Which of 9 crystals of space group F-43m that contain nitrogen has a band gap of 3.60 eV, within 0.10 eV? To find out, we run HSE06@PBE calculations in GPAW, one candidate per run. One thing to keep in mind is that the structures were relaxed beforehand with a different method, PBEsol.

For every candidate, we already know the mean atomic mass, listed here:

\begin{tabular}{lr}
\hline
candidate & mean atomic mass (u) \\
\hline
HfSi5N8 & 30.78 \\
HfSn5N8 & 63.15 \\
Hf5GeN8 & 76.94 \\
SiGe5N8 & 35.95 \\
ZrSi5N8 & 24.55 \\
Si5PbN8 & 32.83 \\
Si5GeN8 & 23.22 \\
GaAlN2 & 31.18 \\
GeSn5N8 & 55.59 \\
\hline
\end{tabular}

Because earlier results for crystals of space group F-43m that contain nitrogen show a higher mean atomic mass mostly paired with a smaller band gap, the mean atomic mass guides which candidate to try.

Starting with SiGe5N8, we get a band gap of 3.17 eV.

This undershoots. The search turns to HfSi5N8, whose mean atomic mass is lower at 30.78 u. The result is 4.54 eV.

Taking a straight line through the last two results, the target lands at a mean atomic mass near 34.33 u, so we try Si5PbN8, at 32.83 u, and get 3.61 eV.

So the search is over, since this crystal is the one being looked for.